Searching crystals of space group I-4m2 that contain oxygen for a wanted elastic constant C44

This entry follows a search through 13 crystals of space group I-4m2 that contain oxygen for an elastic constant C44 of 44.9 GPa, within 3.0 GPa. Each candidate is calculated in turn with MACE-MPA-0, using MACE. The mean nearest-neighbour distance of every candidate is already known from earlier calculations:

```
candidate   mean nearest-neighbour distance (Å)
HfNbSiGeO8                                1.773
HfSiGeSnO8                                1.774
TaAlO4                                    1.952
SiGeO4                                    1.805
LaTaSi2O8                                 1.757
YTaSi2O8                                  1.736
ZrNbSi2O8                                 1.726
SnSbO4                                    2.109
LaNbSiGeO8                                1.810
Zr2SiSnO8                                 1.863
Cs2INO8                                   1.866
Mg2Cu3O5                                  1.975
TaSi2BiO8                                 1.754
```

In earlier results for crystals of space group I-4m2 that contain oxygen, the ones with a larger mean nearest-neighbour distance have mostly had a lower elastic constant C44. We use this to pick the next candidate. First up is SnSbO4. Its elastic constant C44 comes out at 14.8 GPa. That is too low, so next comes a crystal with a smaller mean nearest-neighbour distance: Mg2Cu3O5, at 1.975 Å. It gives 43.5 GPa. This crystal is the one we were after, and the search ends.